The target is a strain normal to the plane of 1.537 % for Cu3PS4 (Pm), with a tolerance of 0.100 %. We vary the biaxial strain in the (001) plane and compute each setting with LDA in CP2K. We restrict the calculations to the settings -1.6, -0.8, +0.8 and +1.6 %, since the setup admits no others.

The first run, at +1.6 %, gives -1.412 %.

The current value is too low. Since a crystal that is stretched in a plane usually gets thinner across it, the search moves to +0.8 %, which gives -0.712 %.

Drawing a straight line through the last two results, we expect the target at about -1.77 %. The run at -1.6 %, the nearest setting, yields 1.580 %.

The value falls within the tolerance. We stop the search.